**Which biaxial strain in the (0001) plane gives RuMo (WC type) the volume per atom I wanted**

I wanted to find the biaxial strain in the (0001) plane at which RuMo (WC type) has a volume per atom of 13.9 Å³, give or take 0.1 Å³, and used PBEsol in VASP to get there. My runs are limited to -3.6, -2.4, -1.2 and 0 %, with nothing in between.

My first run was at 0 %, which gives 14.3 Å³. The result so far is too high, and stretching a crystal usually gives it more volume. That points to -1.2 %, and the run there gave 14.1 Å³. Linearly, the last two runs point to about -2.4 %. I used -2.4 %, the nearest available setting, which comes out at 13.8 Å³. That meets the target within the tolerance, after three runs.